## Tuning the minimum direct gap of Sc2GaInO6 (P-3m1) by biaxial strain in the (0001) plane

For Sc2GaInO6 (P-3m1), we need the biaxial strain in the (0001) plane at which its minimum direct gap comes to 2.34 eV within 0.03 eV. We find it with PBEsol runs in VASP. Runs can only be done at -2, -1, 0, +1 and +2 %.

At 0 %, the first result is 2.12 eV. This lies below the target. A second run at +2 % sets the direction and gives 1.82 eV.

The linear estimate from the last two runs is about -1.5 %. At -1 %, the nearest setting available, the result is 2.28 eV. The direction was right, so we push on to -2 %, which gives 2.44 eV. Neither -2 % nor -1 %, which are neighbours among the available settings, gives a result within the tolerance, although 2.34 eV lies between the two. Of these, -1 % is closer, with 2.28 eV. A linear estimate places the target near -1.4 %.